# Going through point defects in crystals that contain cadmium to match a maximum gap near the Fermi level

Here we have 8 point defects in crystals that contain cadmium, and we want the one whose maximum gap near the Fermi level is 0.4 eV, give or take 0.1 eV. The maximum gap near the Fermi level of each candidate gets calculated with PBEsol in the unnamed code, one after the other. We can write down the distance to the site's neighbours for each candidate, since earlier calculations already give it:

```
candidate	crystal structure	defect	mean distance to neighbours (Å)
Mg2Cd3Se5	I-4m2	Bi-doped, cell of 50 atoms	2.8201
CdHgS2	Pna2_1	P-doped, cell of 32 atoms	2.4574
CdSO4	Pmn2_1	H-doped, cell of 24 atoms	1.5636
CdS	wurtzite	Mg-doped, cell of 36 atoms	2.4558
Cd3SeS2	Cm	P-doped, cell of 36 atoms	2.4845
MgZn2CdS4	P3m1	Ga-doped, cell of 32 atoms	2.3999
Zn3CdSe4	P-43m	Ga-doped, cell of 32 atoms	2.4842
Cd4HgTe5	I-4	Ga-doped, cell of 30 atoms	2.7086
```

So for point defects in crystals that contain cadmium, earlier results say the distance to the site's neighbours and the maximum gap near the Fermi level mostly move in opposite directions. A larger distance to the site's neighbours tends to mean a smaller maximum gap near the Fermi level, and we pick on that basis.

1. The search opens with H-doped CdSO4, with a maximum gap near the Fermi level of 2.5 eV.
2. The result exceeds the target, and the search turns to a larger distance to the site's neighbours. The choice is P-doped Cd3SeS2, at 2.4845 Å, which yields 0.7 eV.
3. From a straight line through the last two results, we'd want a distance to the site's neighbours around 2.6380 Å. That points to Ga-doped Cd4HgTe5 (2.7086 Å), with a result of 0.2 eV.

So this is where the search ends up after three runs. From the results so far and the rule we used to steer it, the crystal we want should have a distance to the site's neighbours between 2.4845 Å and 2.7086 Å, with 0.4 eV as the goal. None of the candidates we haven't tried yet falls inside that range. The closest result was for Ga-doped Cd4HgTe5, at 0.2 eV.